The search covers 13 crystals with the spinel structure. For each candidate, VASP 6.6.1 calculates the Young's modulus with PBEsol. The target is 27.5 GPa, with a tolerance of 5.0 GPa.

Each candidate has a volume per atom from earlier calculations. These values are collected in the following table.

```
candidate  volume per atom (Å³)
MgSc2S4                   21.17
Sc2ZnO4                   11.80
Sc2CdO4                   12.93
MgRh2O4                   11.06
MgTi2O4                   10.70
Lu2ZnS4                   21.77
MgAl2O4                    9.51
Mg2SnO4                   11.28
CdAl2O4                   10.56
MgAl2S4                   18.69
Al2CuSe4                  20.19
CaY2Se4                   29.85
MgAl2Se4                  22.08
```

In earlier results for crystals with the spinel structure, the volume per atom and the Young's modulus mostly move in opposite directions. Candidates with a larger volume per atom are therefore expected to have a lower Young's modulus. This guides the choice.

The search begins with MgSc2S4, which gives a Young's modulus of 66.7 GPa. The value is too high. MgAl2Se4 is calculated next, because its volume per atom of 22.08 Å³ is larger. The result is 72.7 GPa. The rule of thumb fails for MgAl2Se4, whose result moved away from the target. This shows that the volume per atom does not explain everything. The search proceeds. Since the value is too high, the next crystal needs a larger volume per atom. CaY2Se4 has a volume per atom of 29.85 Å³. Its calculated value is 26.2 GPa. This crystal meets the tolerance. The search among candidates is complete.